Our aim is a volume per atom of 12.637 Å³ for YSc2InN4 (I-4m2), within 0.020 Å³. The setting to vary is the biaxial strain in the (001) plane, and each run is a PBEsol calculation in VASP. Runs can be done at 0, +0.75, +1.5 and +2.25 %, but not at any setting in between or beyond.

A first calculation at 0 % yields 12.372 Å³.
The current result is too low. Given that stretching a crystal usually gives it more volume, the setting +1.5 % is the sensible next step, and it yields 12.625 Å³.
That meets the target of 12.637 Å³. The search is complete after two runs.